### A search of crystals that contain zinc for a given band gap

Goal: a band gap of 0.4 eV, within 0.1 eV, among 14 crystals that contain zinc. Candidates are run singly with LDA in VASP. Before the calculations, each structure was relaxed with HSE06. The table gives the known mean atomic mass of every candidate.

\begin{tabular}{lrr}
\hline
candidate & structure & mean atomic mass (u) \\
\hline
Mg2ZnSe2S & Cmc2\_1 & 50.67 \\
ZnCu2GeSe4 & I-4 & 72.62 \\
ZnCd2Se3 & I2\_12\_12\_1 & 87.85 \\
ZnCd5Se6 & C2 & 91.77 \\
MgZnSe2 & I-42d & 61.91 \\
CdZnS2 & I-42d & 60.48 \\
Zn2HgS3 & P1 & 71.25 \\
Sr2ZnCu2S2O2 & I4/mmm & 51.54 \\
ZnSiO3 & R-3 & 28.29 \\
Zn2GaNO2 & Cmc2\_1 & 41.08 \\
ZnMoO4 & P2/c & 37.55 \\
ZnSiAs2 & I-42d & 60.83 \\
Zn2HgTe3 & P1 & 119.02 \\
ZnSe & P6\_222 & 72.18 \\
\hline
\end{tabular}

Earlier results for crystals that contain zinc mostly pair a higher mean atomic mass with a smaller band gap. The next candidate is chosen on that basis.

The search starts with MgZnSe2: band gap is 1.7 eV. The value is too high. ZnCd2Se3, whose mean atomic mass is higher at 87.85 u, gives 0.0 eV. A straight line through the last two results puts the target at a mean atomic mass of about 81.75 u. Closest among those left is ZnCu2GeSe4 (72.62 u), which gives 0.0 eV. The result is below target. Next is Zn2HgS3, with a lower mean atomic mass of 71.25 u, giving 0.6 eV. ZnSe follows, chosen for its higher mean atomic mass of 72.18 u. Result: 0.4 eV. With this result inside the tolerance, this crystal is the answer. The search ends.